## Tuning the work function of TaNb2N3 (P-6m2) by thickness of a film with (11-20) faces

Goal: find the thickness of a film with (11-20) faces at which the work function of TaNb2N3 (P-6m2) reaches 4.240 eV, within 0.009 eV. Calculated with PBEsol in the unnamed code. We can compute at 4.4, 5.9, 7.3 and 8.8 Å and at no other settings.

Started at 4.4 Å. Result: 4.003 eV.

The value from the first run was too low. That run was already at an end of the available settings. So the search moves to the one side left. Next is 7.3 Å, with 4.239 eV. This meets the target of 4.240 eV. Done after two runs.